Which of these 15 crystals that contain copper has a formation energy of -1.53 eV/atom, within 0.06 eV/atom? The formation energy is calculated with SevenNet-0 in SevenNet, one candidate at a time. Here is the mean atomic mass of every candidate, known beforehand:

| candidate | mean atomic mass (u) |
|---|---|
| Zr3Cu4Ge2 (P-62m) | 75 |
| Al8CuPtIr2 (C222) | 72 |
| Al2CuAg (P-6m2) | 56 |
| Cu2O (Fd-3m) | 48 |
| InNiCuAg (Pmmm) | 86 |
| Co3Cu3Sn2 (Pmm2) | 76 |
| Al2CoCu (Heusler) | 44 |
| ScCuF4 (R-3m) | 31 |
| Al3CuAg (P3m1) | 50 |
| CdCu3S4 (P3m1) | 54 |
| Ti2Al3Cu (Cm) | 40 |
| ZnCu2SiO4 (P-3m1) | 36 |
| CoCuAuSn (Pmmm) | 110 |
| Al6NiCu4Ru (P2/m) | 48 |
| MgCuO2 (R-3m) | 30 |

Among crystals that contain copper, a higher mean atomic mass has mostly gone with a higher formation energy in earlier results, and the search uses that as a guide.

Starting with ZnCu2SiO4, we get -1.06 eV/atom. Too high. We move to a lower mean atomic mass and try MgCuO2 (30 u), which gives -1.52 eV/atom. So this is the crystal we were looking for.